### Selecting one of the crystals that contain gold by its mean nearest-neighbour distance

Among 10 crystals that contain gold, I looked for one with a mean nearest-neighbour distance of 2.60 Å within 0.01 Å, calculating the mean nearest-neighbour distance with EAM in LAMMPS for one candidate at a time. The mean atomic mass of each candidate is already known and is listed in the table below.

| candidate | structure | mean atomic mass (u) |
|---|---|---|
| Au3Pd | C2/m | 174.33 |
| Fe3CoAuPd | Amm2 | 88.31 |
| AuMo | CsCl type | 146.46 |
| AuPt2 | C2/c | 195.71 |
| Ag2Au2Pt | P2/m | 160.95 |
| ZrAu4 | Pnma | 175.82 |
| Cu3Au | P6_3/mmc | 96.90 |
| Ni2Au | C2/m | 104.79 |
| Ag3Au | Pmmn | 130.15 |
| AuPt2 | CdI2 type | 195.71 |

Among crystals that contain gold, a higher mean atomic mass has in earlier calculations mostly gone together with a larger mean nearest-neighbour distance, and I relied on this to choose the next candidate.

The first candidate was Ag2Au2Pt, for which I obtained a mean nearest-neighbour distance of 2.80 Å.

This is too high, so I turned to a crystal with a lower mean atomic mass: Fe3CoAuPd, whose mean atomic mass is 88.31 u. It gave 2.60 Å.

I find that Fe3CoAuPd satisfies the target with 2.60 Å, reached after two runs in total.